Calculations with HSEsol in the unnamed code were used to find the share of Sn replaced by Fe at which Sn (diamond) attains a lattice parameter a of 6.475 Å, within 0.006 Å. Results can be obtained at 0, 3.12, 6.25 and 12.5 %, and at no other settings.

The calculation at 3.12 %, the first of the series, gave 6.458 Å. As the value was too low and the direction of change was not yet known, a second run was made at 6.25 %. It gave 6.433 Å. A straight line through the last two runs reaches the target at about 1.0 %. The nearest available setting, 0 %, gave 6.486 Å. The search was concluded without success. Neighbouring settings 0 % and 3.12 % give results on either side of 6.475 Å, but outside the tolerance. A linear estimate puts the target at roughly 1.2 %, while the best available result is 6.486 Å, for 0 %.

The table below gives every run in the sequence in which it was carried out.

```
share replaced (%)  a (Å)
3.12                6.458
6.25                6.433
0                   6.486
```